Calculations with PET-MAD-S 1.6, performed in UPET, are used to locate the share of Ge replaced by C at which Si7Ge4Sn3 (Cm) has a lattice parameter a of 16.939 Å, within 0.060 Å. Calculations are available only at the following settings: 0, 25, 50 and 75 %.

An initial run is made at 75 %, and it gives 16.653 Å. Since the first run already used an extreme setting and its result came out too low, there was no choice about the direction of the next step. That step was 50 %, with a result of 16.964 Å. With this result inside the tolerance, the search is complete after two runs. An interpolation between the calculated points places the exact value of 16.939 Å near 52.0 %.